This entry documents a search for the pressure at which TiSi2C3 (P3m1) attains a lattice parameter a of 2.821 Å (tolerance 0.005 Å), using PET-MAD-S 1.6 in UPET 0.3.1. The search is restricted to the computed settings, namely 0, 5, 10, 15 and 20 GPa.

Starting at 0 GPa, the value obtained is 2.851 Å. As pressure usually shortens the lattice parameters, and the value obtained so far was too high, the search continued with 10 GPa. The result was 2.797 Å. A linear estimate from the last two results places the target near 5.6 GPa. The closest setting, 5 GPa, gives 2.823 Å. This is within the tolerance, and the search ends here.